Suppose we need the uniaxial stress of ZrSi5N8 (I-4) to be 0.73 GPa, within 0.20 GPa. Calculations with GFN1-xTB in tblite tell us which strain along [100] under uniaxial stress achieves this. Calculations are available only at the following settings: -1.6, -0.8, +0.8 and +1.6 %.

Starting at −0.8 %, the result is −0.76 GPa.

With the result too low, we can rely on a simple physical fact: more stretching needs more tensile stress. The setting that this suggests next is +0.8 %, and it gives 0.79 GPa. This is within the tolerance, so the search ends here after two runs.